Screening crystals of two elements for a chosen minimum direct gap

Which of these 16 crystals of two elements has a minimum direct gap of 2.421 eV, within 0.200 eV? To answer that, the candidates were calculated one at a time with RPBE in Quantum ESPRESSO 7.5. Before these calculations, the structures were relaxed with PBE, which is a different method from the one used for the values here. For each candidate, the mean atomic mass is already known, as listed below.

\begin{tabular}{lr}
\hline
candidate & mean atomic mass (u) \\
\hline
SnO2 (I-4) & 50.2 \\
SiC (Imm2) & 20.0 \\
SiO2 (P6\_222) & 20.0 \\
HfO2 (Pca2\_1) & 70.2 \\
WO3 (P-42\_1m) & 58.0 \\
ZnO (wurtzite) & 40.7 \\
SnO2 (P6\_222) & 50.2 \\
SiO2 (rutile) & 20.0 \\
ZrO2 (Pca2\_1) & 41.1 \\
SiO2 (P3\_221) & 20.0 \\
Si3N4 (I-43d) & 20.0 \\
SiO2 (P3\_121) & 20.0 \\
SiO2 (C2) & 20.0 \\
HfO2 (rutile) & 70.2 \\
GeO2 (P6\_222) & 34.9 \\
SiO2 (I4\_1/amd) & 20.0 \\
\hline
\end{tabular}

The choice is guided by earlier results for crystals of two elements: in those, a higher mean atomic mass mostly came with a smaller minimum direct gap.

For the first run I took WO3, and the result is 1.290 eV. This is less than the target, which points toward a lower mean atomic mass. SnO2 (I-4), with 50.2 u, gives 2.361 eV. That is close enough to 2.421 eV, so the search stops with this crystal.